Search over biaxial strain in the (10-10) plane for a wanted minimum direct gap of Li2WGeO6 (R-3)

At which biaxial strain in the (10-10) plane does the minimum direct gap of Li2WGeO6 (R-3) come to 4.64 eV, within 0.02 eV? Calculations with HSE06@PBE, run in GPAW, are used to settle this. These calculations start from structures relaxed in a preceding step with PBE. Runs are possible only at the following settings: 0, +1.2, +2.4 and +3.6 %.

A first calculation at +3.6 % yields 4.30 eV. With the starting setting at the edge of what is available and its result below the target, the search can only proceed in one direction. It moves to +1.2 %, where the calculation returns 4.57 eV. Continuing in the same direction, which proved correct but insufficient, the run at 0 % yields 4.69 eV. Because the results for the neighbouring settings 0 % and +1.2 % bracket the target of 4.64 eV without either lying within the tolerance, no setting is selected. The nearer one is 0 %, which gives 4.69 eV. A straight line through both results meets the target at approximately +0.5 %.